# Searching crystals that contain hafnium for a target formation energy

Which of these 11 crystals that contain hafnium has a formation energy of -0.871 eV/atom, within 0.100 eV/atom? We calculate the formation energy one candidate at a time with PBEsol in GPAW 26.7.0.

The table below collects the mean nearest-neighbour distance of each candidate, taken from earlier calculations.

| candidate | structure | mean nearest-neighbour distance (Å) |
|---|---|---|
| ZrHf2NbO8 | Pmm2 | 2.06 |
| HfMn6Sn6 | P6/mmm | 2.70 |
| Hf2TaSi2Ge4 | C222 | 2.66 |
| HfTaWC | P-6m2 | 2.37 |
| HfSi5Ge6 | P-4m2 | 2.42 |
| Ba2HfNbO6 | P4/mmm | 2.22 |
| Hf2TaSiC2 | P3m1 | 2.32 |
| Zr2HfTiO8 | Amm2 | 2.00 |
| HfTi7S8 | P-6m2 | 2.46 |
| Ba3Hf2SnO9 | P-3m1 | 2.24 |
| BaHf2SnO6 | P4/mmm | 2.24 |

In earlier results for crystals that contain hafnium, those with a larger mean nearest-neighbour distance have tended to show a higher formation energy, and we use that to choose the next candidate. The search opens with ZrHf2NbO8. Its formation energy is -3.245 eV/atom. That is too low, so we moved to a crystal with a larger mean nearest-neighbour distance: HfSi5Ge6, at 2.42 Å. It gives 0.161 eV/atom. A linear estimate from the last two results points to a mean nearest-neighbour distance near 2.31 Å. The nearest remaining candidate is Hf2TaSiC2 (2.32 Å), which gives -0.834 eV/atom. With that, we have found the crystal we wanted, and no further candidates need checking.